At what biaxial strain in the (001) plane does the band gap of ZnSe (zinc blende) reach 1.13 eV, within 0.01 eV? Calculations with PBEsol in VASP were used to find out. Calculations are available only at the following settings: 0, +1.2, +2.4 and +3.6 %.

Starting from 0 %, the first result is 1.23 eV. The first run sat at one end of the available settings and its value came out too high. That leaves only the settings on one side, so the next run uses +2.4 %, which gives 1.04 eV.

A straight line through the last two runs reaches the target at about +1.3 %. The nearest available setting is +1.2 %, which gives 1.13 eV. This is within the tolerance of the target, so the search stops here after three runs.